The density of ZnS (zinc blende) was to be brought to 4.094 g/cm³, within 0.020 g/cm³, by choice of the pressure. The runs used SevenNet-l3i5 in SevenNet. Runs were possible only at the following settings: 0, 1.5, 3 and 6 GPa.

The search began at 0 GPa, which gave 3.998 g/cm³. With the value so far too low, the search moved to the side indicated by the physics, because pressure raises the density. The run at 1.5 GPa gave 4.080 g/cm³. The result fell within the tolerance, and no further runs were needed.